The task is to find, among 11 films with (010) faces, a crystal with an ionisation energy of 6.218 eV, to within 0.100 eV, calculating one candidate at a time with PBE in VASP 6.6.1. Before any of this, the structures had been relaxed with a different method, PBEsol.

Each candidate's band gap is already known from earlier calculations, and the table below lists them:

| candidate | crystal structure | film | band gap (eV) |
|---|---|---|---|
| Si2Ge3Sn(010) | Imm2 | 12.1 Å, H-capped | 0.61 |
| ZrO2(010) | P2_1/c | 5.2 Å | 2.12 |
| PbSO3(010) | P2_1/m | 10.6 Å | 3.14 |
| AlH3(010) | Pnnm | 11.0 Å | 2.92 |
| CdHg2Te3(010) | Imm2 | 20.7 Å | 0.37 |
| Li2AlGaO4(010) | C2/m | 4.3 Å | 2.03 |
| CaC2(010) | C2/c | 8.2 Å | 2.00 |
| TiGeO4(010) | Cmmm | 9.6 Å | 0.77 |
| SiO2(010) | Pna2_1 | 14.1 Å | 3.83 |
| MgGeN2(010) | Pna2_1 | 13.3 Å | 2.24 |
| Pb6Te3Se2S(010) | C2/m | 19.9 Å | 0.42 |

What guides the choice is a trend in earlier results for films with (010) faces: where the band gap is larger, the ionisation energy is mostly higher too. We start with ZrO2(010), and its ionisation energy comes out as 3.791 eV. We're below the target, so we pick SiO2(010), whose band gap of 3.83 eV is larger. That gives 8.007 eV. Drawing a straight line through the last two points, the target should sit near a band gap of 3.10 eV. The closest remaining candidate is PbSO3(010), at 3.14 eV, which gives 6.143 eV. That settles it: this crystal is the one we were looking for.